### Finding the share of Zr replaced by Sn that gives Zr3HfO8 (P-42m) a chosen band gap

The task is to find the share of Zr replaced by Sn at which Zr3HfO8 (P-42m) has a band gap of 3.46 eV, to within 0.10 eV. The calculations use r2SCAN in GPAW 26.7.0. The crystal structures used here had been relaxed beforehand with PBE. Only the following settings are available for runs: 0, 33.3, 66.7 and 100 %.

The run at 0 % comes first and gives 4.68 eV. The result at the extreme setting exceeds the target, which leaves settings on a single side. Of these, 33.3 % is the next to run, and it returns 4.36 eV.

We moved in the right direction, but not far enough. The next run, at 66.7 %, gives 3.44 eV. We have reached the target of 3.46 eV within the tolerance, which ends the search.